**Adjusting biaxial strain in the (001) plane to reach a set mean nearest-neighbour distance in Al3InAs2P2 (Pm)**

The aim was to find the biaxial strain in the (001) plane at which the mean nearest-neighbour distance of Al3InAs2P2 (Pm) reached 2.461 Å, within 0.001 Å. Calculations with SevenNet-0 in SevenNet were used to answer this. Runs were possible only at the following settings: 0, +0.8, +1.6 and +2.4 %.

The first run, at 0 %, gave 2.440 Å. The run left the value too low. As stretching a crystal usually moves its atoms apart, the setting was moved to +0.8 %, and the result was 2.448 Å.

From the last two runs, a linear estimate placed the target near +2.10 %. The nearest available setting, +2.4 %, gave 2.461 Å. With the result within the tolerance around the target of 2.461 Å, the search was complete after three runs.